Search among crystals of the CsCl type for a chosen maximum zone-centre phonon frequency without LO shift

This entry searches 10 crystals of the CsCl type for a maximum zone-centre phonon frequency without LO shift of 359.31 cm⁻¹, within 10.00 cm⁻¹. Each candidate is calculated in turn with PBE+D3(BJ) in VASP.

The mean atomic mass is available for all candidates before the search. The list follows.

| candidate | mean atomic mass (u) |
|---|---|
| CsBr | 106.41 |
| SrHg | 144.11 |
| CsH | 66.96 |
| CsAu | 164.94 |
| MgAg | 66.09 |
| RbBr | 82.69 |
| LiAg | 57.41 |
| CdAg | 110.14 |
| KBr | 59.50 |
| LuAu | 185.97 |

Within crystals of the CsCl type, the maximum zone-centre phonon frequency without LO shift is mostly lower where the mean atomic mass is higher. Earlier results show this trend. It guides which candidate comes next. RbBr is calculated first. It gives 77.06 cm⁻¹. The result is below the target. The next candidate should have a lower mean atomic mass. LiAg, at 57.41 u, gives 353.91 cm⁻¹. This crystal is the one sought. The search ends.